Aim of this series: the biaxial strain in the (001) plane giving ZrHfO4 (Pmmn) an effective electron mass of 0.939 mₑ within 0.005 mₑ, found from runs with PBEsol in VASP. We could run the calculations at -1.5, -0.75, 0, +0.75 and +1.5 %, and at no other settings.

First run at 0 %: 0.889 mₑ. Too low. With only one point the direction was not known, so a second run followed at +0.75 %, giving 0.868 mₑ. From a straight line through the last two points, the target lay at about −1.79 %. At −1.5 %, the nearest available setting, the result was 0.942 mₑ. That met the target within the tolerance. The search was closed after three runs.